The aim is to find which of 11 crystals that contain arsenic has a mean nearest-neighbour distance of 2.47 Å, within 0.01 Å. The mean nearest-neighbour distance is calculated for one candidate at a time with PET-OMAD-S in UPET 0.3.1.

The following table gives the known mean atomic mass of each candidate.

| candidate | structure | mean atomic mass (u) |
|---|---|---|
| AlGaAsP | R3m | 51 |
| Al3SbAsP | P3m1 | 51 |
| In7As2P5 | R3m | 79 |
| Ga3B2SbAs4 | R3m | 65 |
| Cd2Sn2As3P | C2 | 90 |
| Al2In2Sb3As | Pmm2 | 90 |
| AlAg2Ru2As | P4mm | 87 |
| Ga4As3P | Pc | 67 |
| Al5InAs6 | P31m | 58 |
| InBAs2 | R3m | 69 |
| Sc3Al3Ga2As8 | Cmm2 | 60 |

For crystals that contain arsenic, earlier results show that a higher mean atomic mass mostly goes with a larger mean nearest-neighbour distance, and the choice of candidates followed this trend.

1. The first candidate is Al3SbAsP, and its mean nearest-neighbour distance comes out as 2.45 Å.
2. Since the value is too low, the next candidate is Al5InAs6, with a higher mean atomic mass of 58 u. Its result is 2.47 Å.

This crystal is therefore the one the search was looking for.